**Target shortest interatomic distance of Be3N2 (P6_3/mmc): determination of the pressure**

Calculations with PBEsol in the unnamed plane-wave code determine the pressure at which the shortest interatomic distance of Be3N2 (P6_3/mmc) comes to 1.617 Å, within 0.001 Å. The accessible settings are limited to -2, -1, 0, 0.3, 0.7, 1.5, 3, 5, 7.5 and 10 GPa.

The first run, at 0 GPa, gives 1.638 Å. The current value is too high. It is known that pressure usually brings the atoms closer together, so the search moves to 0.7 GPa and obtains 1.636 Å. A linear estimate from the last two runs puts the target near 7.35 GPa. The closest setting available is 7.5 GPa, which gives 1.622 Å. By a straight line through the last two results, the target lies at about 9.93 GPa. Run at the nearest setting, 10 GPa: 1.617 Å. This meets the target within the tolerance, and no further runs are needed.